We want the biaxial strain in the (001) plane at which YSe (rock salt) has a strain normal to the plane of 0.300 %, to within 0.030 %. The runs below use PBEsol in Quantum ESPRESSO. Only the settings -2, -1, +1 and +2 % can be used here, so any value in between has to be judged from these runs.

At −1 %, the result is 0.145 %.

At this point the result is too low. It is known that a crystal that is stretched in a plane usually gets thinner across it. Following that, the next run uses −2 %, and the value there is 0.301 %.

That meets the target within the tolerance, which ends the search after two runs.